We have 13 crystals that contain silicon and want the one with a transverse speed of sound of 4.395 km/s, allowing 0.090 km/s. The transverse speed of sound is calculated with MACE-MPA-0 in MACE for one candidate at a time. The table below lists the mean atomic mass of each candidate, which is already known.

| candidate | mean atomic mass (u) |
|---|---|
| ZrTaSi2Ge2 (C2) | 78.93 |
| VIrSi2 (Pmc2_1) | 74.83 |
| TaNi2Si2 (I4/mmm) | 70.90 |
| ZnSiO3 (Imm2) | 28.29 |
| Si5Ge6Sn (Cm) | 57.91 |
| GeSiO3 (cubic perovskite) | 29.74 |
| Zn2SiGeP4 (Pc) | 44.42 |
| Ti3PtSi4 (Amm2) | 56.38 |
| AlPd2Si2 (P-3m1) | 59.20 |
| Lu2TaNbSi4O16 (P-4m2) | 41.34 |
| SiO2 (P4_12_12) | 20.03 |
| TiSiC2 (R3m) | 24.99 |
| In2SiGeO7 (C2/m) | 40.21 |

Earlier results for crystals that contain silicon show that those with a higher mean atomic mass mostly have a lower transverse speed of sound. We use this to guide the choice.

We start with TiSiC2. Its transverse speed of sound is 4.107 km/s. Too low. Next is SiO2, whose mean atomic mass is lower, at 20.03 u. Its result is 4.333 km/s. The result is within the tolerance, and this crystal is the one the search was after.